## Finding the share of Fe replaced by Co that gives Fe3NiB2 (Fmm2) the wanted mean nearest-neighbour distance

The aim is to locate the share of Fe replaced by Co for which Fe3NiB2 (Fmm2) has a mean nearest-neighbour distance of 2.1230 Å, accurate to 0.0010 Å, and UPET 0.3.1 calculations at the PET-OMat-S level serve this purpose. Only the settings 0, 33.3, 66.7 and 100 % are accessible to the calculations, which restricts the comparison to these points.

Starting at 0 %, one obtains 2.1425 Å. A value that is too high at the very end of the range leaves only the settings on one side to be tried, and the search accordingly moved to 33.3 %, where the result was 2.1237 Å. Since this meets the target of 2.1230 Å within the tolerance, the search ended here, having required two runs in all.